This search looked for a crystal among 11 crystals of three elements whose band gap came to 0.811 eV within 0.100 eV, calculating each candidate in turn with PBE in FLEUR MaX-R8.1.

Each candidate was listed with its mean atomic mass, which was known beforehand.

```
candidate,structure,mean atomic mass (u)
LiBS2,I-42d,20.5
MnNi2Si,Heusler,50.1
Zn2TeS,P-4m2,72.6
AlCuPt2,P4/mmm,120.2
Sc2GaN3,P-3m1,33.6
Co6MoSi6,P6/mmm,47.5
Mg3ZnO4,Pm-3m,25.3
PbBi2Te4,I-4m2,162.2
SrHfO3,cubic perovskite,62.8
SiGeSn,Pmma,73.1
NbInO4,Cmmm,45.3
```

Earlier results for crystals of three elements had shown that those with a higher mean atomic mass mostly had a smaller band gap. This guided the choice of candidates.

First, AlCuPt2 was calculated, giving 0.000 eV. This was too low, so a crystal with a lower mean atomic mass came next: SiGeSn, with 73.1 u. It gave 0.000 eV. The value lay below the target. Co6MoSi6, with a lower mean atomic mass of 47.5 u, was calculated next and gave 0.000 eV. Since the value was below the target, the search moved to a lower mean atomic mass with LiBS2, at 20.5 u, which gave 2.507 eV. A straight line through the last two results put the target at a mean atomic mass of about 38.8 u. Of the remaining candidates, Sc2GaN3 (33.6 u) came nearest and gave 0.825 eV. This crystal was the one sought, and no further candidates were examined.